**Candidates among crystals that contain carbon for a chosen shear modulus**

The aim is to find which of 11 crystals that contain carbon has a shear modulus of 54.64 GPa, to within 5.00 GPa. The shear modulus is calculated for one candidate at a time with PET-OMAD-S in UPET. Earlier calculations give the following volume per atom for the candidates:

| candidate | structure | volume per atom (Å³) |
|---|---|---|
| Ti3C2N | Immm | 9.7 |
| Ta3PC2 | R32 | 12.8 |
| Si8Sn3C | Cm | 21.0 |
| Si10GeC | Cm | 18.4 |
| Si5GeSnC5 | R3 | 12.6 |
| Ge7C | P3m1 | 19.9 |
| Ge7C | C2/m | 19.7 |
| Nb6C5N | P-31m | 10.9 |
| SrAl2C2 | P-3m1 | 13.9 |
| Nb4CN2 | I4/mmm | 11.9 |
| ZnB12C2 | R-3m | 7.7 |

The choice is guided by earlier results for crystals that contain carbon: in these, the shear modulus is mostly lower where the volume per atom is larger.

The first candidate is Ta3PC2, with a shear modulus of 105.94 GPa. The result exceeds the target, so a crystal with a larger volume per atom is needed. Si10GeC, with 18.4 Å³, gives 56.02 GPa. This crystal is therefore the one that was looked for, and no further candidates need checking.